Calculations with PBEsol, run in VASP, were set up to find the biaxial strain in the (0001) plane at which the mean nearest-neighbour distance of Sc2AlIn2N5 (R3m) reached 2.2418 Å, give or take 0.0020 Å. Only a fixed set of settings was available for the simulations: -1.2, 0, +1.2 and +2.4 %.

The initial run was made at -1.2 % and gave 2.2006 Å. With the current value too low, the search drew on a basic fact: stretching a crystal usually moves its atoms apart. Following it, the next run was made at 0 % and gave 2.2142 Å. Fitting a straight line to the last two runs gave an estimate of about +2.4 %. The closest available setting was +2.4 %, and it yielded 2.2416 Å. This matched 2.2418 Å closely enough, and the search was complete.